**Candidates for a target work function among films that contain zirconium**

Among 12 films that contain zirconium, a crystal with a work function of 3.62 eV ± 0.04 eV is sought. Candidates are calculated one by one with LDA in GPAW 26.7.0.

Earlier calculations give the following values of the mean nearest-neighbour distance for the candidates.

```
candidate        crystal structure                    film  mean nearest-neighbour distance (Å)
ScZr2C3(001)                I4/mmm                  13.8 Å                               2.2678
ZrB2(11-20)                 P6/mmm                   4.7 Å                               1.9794
ZrTiSi3Ge(100)                  C2                   4.3 Å                               2.4801
ZrHfAs4(100)                Pmn2_1                   3.6 Å                               2.5384
Zr2Hf3Ge10(001)                  –  9 Å, Zr at the surface                               2.6088
ZrPt4Si2Ge(100)                  –  7 Å, Zr at the surface                               2.4349
ZrN(10-10)               NiAs type                   8.2 Å                               2.2024
ZrTiSi2(010)                P2_1/m                   7.3 Å                               2.4754
LiZrSiP(100)                P4/nmm                   5.3 Å                               2.4737
SrZrSi2(100)                     –  9 Å, Zr at the surface                               2.6843
ZrTiN2(110)                 P4/mmm                   4.4 Å                               2.0835
ZrSiS(100)                  P4/nmm                   8.8 Å                               2.5302
```

The selection uses a trend seen in earlier results for films that contain zirconium: a larger mean nearest-neighbour distance mostly comes with a larger work function. The first candidate is ZrTiN2(110). Its work function comes out as 2.91 eV. The result is too low. ZrPt4Si2Ge(100), with a larger mean nearest-neighbour distance of 2.4349 Å, follows and gives 4.26 eV. A straight line through the previous two results gives a mean nearest-neighbour distance of about 2.2683 Å for the target. Next is ScZr2C3(001) (2.2678 Å), the nearest remaining, with 4.65 eV. Contrary to the rule, ScZr2C3(001) lies further from the target than the previous candidate, so the mean nearest-neighbour distance does not determine the result alone. Since the result exceeds the target, the search turns to ZrN(10-10), whose mean nearest-neighbour distance is smaller, at 2.2024 Å. Its result is 3.61 eV. With a deviation from 3.62 eV inside the tolerance, this crystal is the one sought.